### Setting the pressure to match a wanted volume per atom for BP (zinc blende)

This search looks for the pressure that brings the volume per atom of BP (zinc blende) to 11.03 Å³ within 0.02 Å³, using Quantum ESPRESSO with LDA. Calculations are possible at 0, 2, 4, 6 and 8 GPa, and at no other settings.

To begin, we calculate at 0 GPa. The result is 11.27 Å³.

We know that pressure lowers the volume per atom. With the current value too high, the workflow steps to 4 GPa and obtains 11.02 Å³. The result falls within the tolerance, which completes the search.